This section follows a search among 10 crystals of space group P-62m for a density of 13.86 g/cm³, within 0.50 g/cm³, in which the candidates are calculated one at a time with PET-MAD-S 1.6 in UPET. The table below lists the mean atomic mass, already known, for each of the candidates.

```
candidate   mean atomic mass (u)
Li5Zn                      16.68
YMgAg                      73.69
NaSrSb                     77.46
Ca3Hg3AsP2                 95.43
K5AgSe3                    60.03
Ta2WN3                     97.96
CaAgP                      59.64
ScTi5                      47.38
HfRuP                     103.51
TaN                        97.48
```

The candidates are chosen with a rule drawn from earlier results for crystals of space group P-62m, in which those with a higher mean atomic mass have mostly shown a higher density.

1. We begin with Ta2WN3, for which the calculation gives 14.52 g/cm³.
2. This is too high, so a crystal with a lower mean atomic mass comes next: TaN, whose mean atomic mass is 97.48 u. It gives 14.13 g/cm³.

With this value inside the tolerance, the crystal in question has been found.